This search goes through 15 films with (11-20) faces one at a time, calculating the ionisation energy with HSE03 in VASP 6.6.1, until one reaches 6.5 eV within 0.1 eV. The geometries used here come from an earlier relaxation with PBE. From earlier calculations, the candidates have the following band gaps:

\begin{tabular}{lrrr}
\hline
candidate & crystal structure & film & band gap (eV) \\
\hline
TlBiSe2(11-20) & R-3m & 4.3 Å & 2.13 \\
Sc2CS(11-20) & P3m1 & 5.7 Å & 1.45 \\
Al5As4P(11-20) & R3m & 6.0 Å & 0.77 \\
SnPbSe2(11-20) & R-3m & 4.3 Å & 1.66 \\
CdHgTeSe(11-20) & – & 9 Å, Te at the surface & 1.72 \\
AlBN2(11-20) & R3m & 4.3 Å & 1.92 \\
Pb2SeS(11-20) & R-3m & 8.6 Å & 1.74 \\
SnPbSeS(11-20) & R3m & 6.4 Å & 0.69 \\
Si3Sn(11-20) & P3m1 & 8.1 Å, H-capped & 1.99 \\
AlBSbAs(11-20) & R3m & 7.8 Å & 1.09 \\
ScCuTe2(11-20) & P3m1 & 8.5 Å & 1.62 \\
BeSe(11-20) & wurtzite & 11.0 Å & 3.81 \\
HfSiC2(11-20) & P3m1 & 6.7 Å & 1.46 \\
TiSiC2(11-20) & P3m1 & 9.7 Å & 1.50 \\
LiCuHBr(11-20) & R3m & 7.5 Å & 3.66 \\
\hline
\end{tabular}

The choice is guided by earlier results for films with (11-20) faces: in these, a larger band gap usually comes with a higher ionisation energy.

First up is SnPbSe2(11-20): its ionisation energy comes out at 5.0 eV.

Below the target, hence a larger band gap: LiCuHBr(11-20), with 3.66 eV, gives 6.0 eV.

The result is below the target, so we moved to BeSe(11-20), whose band gap is larger at 3.81 eV. It gives 6.5 eV.

BeSe(11-20) meets the target with 6.5 eV, after three runs.